Tuning the lattice parameter b of H2C9S2N2Cl2 (P-1) by pressure

At which pressure does the lattice parameter b of H2C9S2N2Cl2 (P-1) reach 7.42 Å, within 0.02 Å? Calculations with r2SCAN+D3(BJ) in the unnamed plane-wave code answer this. Calculations can be done at 0, 0.5, 1, 1.5 and 2 GPa and at no other setting.

Starting at 2 GPa, the result is 7.21 Å.

It is known that pressure usually shortens the lattice parameters. With the current value too low, the search continues at 1.5 GPa, which yields 7.29 Å.

By a linear estimate from the last two runs, the target lies at about 0.69 GPa. The next run is at 0.5 GPa, the nearest available setting, and gives 7.49 Å.

A straight line through the last two runs reaches the target at about 0.85 GPa. The nearest setting available is 1 GPa, which gives 7.37 Å.

No available setting meets the target. The target of 7.42 Å falls between the results of the neighbours 0.5 GPa and 1 GPa, neither of which is close enough, and the nearer one is 1 GPa at 7.37 Å. Linear interpolation places the target at about 0.79 GPa.

For reference, the runs are listed below in the sequence in which they were performed.

```
pressure (GPa)  b (Å)
2                7.21
1.5              7.29
0.5              7.49
1                7.37
```